Identifying a crystal with a prescribed Fermi velocity among elemental crystals

The aim is to identify which of 12 elemental crystals has a Fermi velocity of 3.635 ×10⁵ m/s, to within 0.400 ×10⁵ m/s. The Fermi velocity is calculated with PBE+D2 in Quantum ESPRESSO, one candidate at a time.

Previous calculations have established the mean nearest-neighbour distance of each candidate. The table below presents these values.

```
candidate  structure  mean nearest-neighbour distance (Å)
Ag          P6_3/mmc                                2.917
Se             Pm-3m                                2.797
Co               fcc                                2.453
Co               hcp                                2.437
Se              C2/m                                2.663
Tc               hcp                                2.684
Sn               fcc                                3.468
Ag               fcc                                2.906
Ni               fcc                                2.446
Sn          I4_1/amd                                3.001
Ru               hcp                                2.632
Sn               bcc                                3.295
```

As earlier results for elemental crystals show, those with a larger mean nearest-neighbour distance mostly have a higher Fermi velocity as well, and this relationship informs the order in which candidates are examined.

Starting with Ag (fcc), the calculated Fermi velocity is 14.038 ×10⁵ m/s. The result is above the target, which points to a crystal with a smaller mean nearest-neighbour distance. For Co (hcp), with a mean nearest-neighbour distance of 2.437 Å, the value obtained is 3.445 ×10⁵ m/s. With this result, the crystal sought has been found, the target of 3.635 ×10⁵ m/s having been met after two runs.